## Matching a prescribed mean nearest-neighbour distance within a set of crystals of space group P4/nmm

Which of 11 crystals of space group P4/nmm has a mean nearest-neighbour distance of 2.4299 Å, within 0.0500 Å? I calculate the mean nearest-neighbour distance candidate by candidate with r2SCAN in the unnamed code.

I use the known mean atomic mass of each candidate, given in this table:

| candidate | mean atomic mass (u) |
|---|---|
| KNaInHg | 94 |
| BaAl2 | 64 |
| HfTiC2 | 63 |
| TiV2N | 41 |
| LaMgBN | 47 |
| BaMgGa | 77 |
| AlCu | 45 |
| NaZnAs | 54 |
| SrMnPF | 48 |
| MgSnP | 58 |
| AlNiBN | 28 |

In earlier results for crystals of space group P4/nmm, the ones with a higher mean atomic mass have mostly shown a larger mean nearest-neighbour distance. This guides which candidate I try next. I start with AlNiBN. Its mean nearest-neighbour distance comes out as 1.6722 Å. Too low. The next candidate has a higher mean atomic mass: MgSnP (58 u). The result is 2.5421 Å. Linear estimate from the last two results: the target at a mean atomic mass near 54 u. The closest remaining candidate is NaZnAs, with 54 u, and it yields 2.7316 Å. With NaZnAs, the value moved away from the target. This shows that the mean atomic mass is not the only thing that counts. I continue. Since the result exceeds the target, I choose TiV2N, with a lower mean atomic mass of 41 u. It yields 2.1165 Å. I estimate with a straight line through the last two results that the target lies at a mean atomic mass of about 48 u. The nearest remaining candidate, SrMnPF (48 u), gives 2.4488 Å. The result is close enough to 2.4299 Å, so this crystal is my answer.